Among 13 crystals that contain scandium, we look for a minimum direct gap of 2.0 eV within 0.1 eV. Candidates are run one after another with PBE in VASP.

Known values of the mean nearest-neighbour distance, taken from earlier calculations, are given for all candidates in the table.

```json
[
  {"candidate": "YScAlInO6 (R3)", "mean nearest-neighbour distance (Å)": 2.0271},
  {"candidate": "Sc5Al3N8 (P3m1)", "mean nearest-neighbour distance (Å)": 1.9856},
  {"candidate": "ScHO2 (Pnma)", "mean nearest-neighbour distance (Å)": 1.4607},
  {"candidate": "LaScSb2O6 (R3m)", "mean nearest-neighbour distance (Å)": 2.0482},
  {"candidate": "LaScSi2O7 (C2)", "mean nearest-neighbour distance (Å)": 1.7490},
  {"candidate": "Sc2Al3InN6 (C2/m)", "mean nearest-neighbour distance (Å)": 2.1454},
  {"candidate": "Sc2Ga3InN6 (P3m1)", "mean nearest-neighbour distance (Å)": 2.2031},
  {"candidate": "ScCuS2 (P3m1)", "mean nearest-neighbour distance (Å)": 2.3596},
  {"candidate": "NaSc2CuO4 (C2/m)", "mean nearest-neighbour distance (Å)": 1.9924},
  {"candidate": "Sc3AlN4 (C2/m)", "mean nearest-neighbour distance (Å)": 2.1767},
  {"candidate": "NaSc2AuO4 (C2/m)", "mean nearest-neighbour distance (Å)": 2.0773},
  {"candidate": "NaSc2AgO4 (C2/m)", "mean nearest-neighbour distance (Å)": 2.1824},
  {"candidate": "Sc2CdS4 (I-42d)", "mean nearest-neighbour distance (Å)": 2.5658}
]
```

Guiding the search is a trend seen earlier in crystals that contain scandium, whose members with a larger mean nearest-neighbour distance mostly show a smaller minimum direct gap. First up is Sc5Al3N8: 3.0 eV. The value lies above the target. Next is Sc2Ga3InN6, whose mean nearest-neighbour distance of 2.2031 Å is larger, and it gives 0.9 eV. The linear estimate from the last two results is a mean nearest-neighbour distance of about 2.0892 Å. NaSc2AuO4, with 2.0773 Å, is nearest among those left and gives 2.8 eV. A linear estimate based on the last two results gives a mean nearest-neighbour distance of about 2.1303 Å. Of the remaining crystals, Sc2Al3InN6 is closest at 2.1454 Å, and its result is 2.0 eV. That matches the target of 2.0 eV, and the search among crystals stops here.